This section follows a search for the biaxial strain in the (0001) plane that gives Te (P3_121) an in-plane stress of -1.926 GPa, within 0.200 GPa, the in-plane stress being calculated with PBEsol+D3 in SIESTA 5.4.2. It should be kept in mind that the available settings are restricted to -3, -1.5, +1.5 and +3 %, and no calculation can be performed between or beyond them.

The first run, at +1.5 %, gives 0.757 GPa. It is known that more stretching needs more tensile stress. With the current value too high, this fixes the side on which the search must continue, and the run with -1.5 % returned -0.936 GPa. The last two runs, joined by a straight line, suggest that the target is reached at about -3.3 %. We therefore take -3 %, the nearest setting, and obtain -1.942 GPa. The result falls within the tolerance of the target, and the search is complete after three runs.